Volume per atom of Ga3SbP2 (P3m1) as a function of biaxial strain in the (0001) plane

For Ga3SbP2 (P3m1), the biaxial strain in the (0001) plane is sought that gives a volume per atom of 22.57 Å³, with a tolerance of 0.05 Å³. All runs use r2SCAN in VASP 6.6.1. The available settings are limited to -3, -2, -1 and 0 %, and each run uses one of these.

First setting: 0 %. Result: 22.94 Å³. At this stage the result is too high, and stretching a crystal usually gives it more volume. Setting -2 % is therefore run next. It gives 22.23 Å³. Estimate (straight line through the last two runs): about -1.0 %. Next run at -1 %, nearest available. Result: 22.58 Å³. The result agrees with the target of 22.57 Å³ to within the tolerance, so the search is complete after three runs.

The table below records every run in the sequence in which it was made.

| strain (%) | volume per atom (Å³) |
|---|---|
| 0 | 22.94 |
| -2 | 22.23 |
| -1 | 22.58 |